Which of 13 crystals that contain titanium has a formation energy of −1.210 eV/atom, within 0.100 eV/atom? The formation energy is calculated with optB88-vdW in VASP, one candidate at a time.

The table gives the mean nearest-neighbour distance of every candidate from earlier calculations.

```
candidate,structure,mean nearest-neighbour distance (Å)
Sr2TiSnO6,P4/mcc,2.114
TiAl2Ag,P3m1,2.818
TiNbMo2,Heusler,2.767
HfTiC2,R-3m,2.233
Ti7NbC4,R3m,2.110
TiC,rock salt,2.167
Ti3Mo5,Im-3m,2.730
Li2TiAl,Heusler,2.676
CdTiO3,R3c,1.955
TiFe,CsCl type,2.549
TiCu3,Cu3Au type,2.671
TiMoN2,P312,2.152
TiCuAg,P3m1,2.710
```

The choice is guided by earlier results for crystals that contain titanium: a larger mean nearest-neighbour distance usually comes with a higher formation energy. The first candidate is TiCuAg, with a formation energy of 0.088 eV/atom. Too high. Next is a crystal with a smaller mean nearest-neighbour distance: HfTiC2, at 2.233 Å. It gives −1.000 eV/atom. Drawing a straight line through the two most recent results points to a mean nearest-neighbour distance of roughly 2.141 Å. Among the candidates left, TiMoN2 lies closest, at 2.152 Å, and its calculation returned −1.193 eV/atom. This is within the tolerance, and the search stops at this crystal after three runs.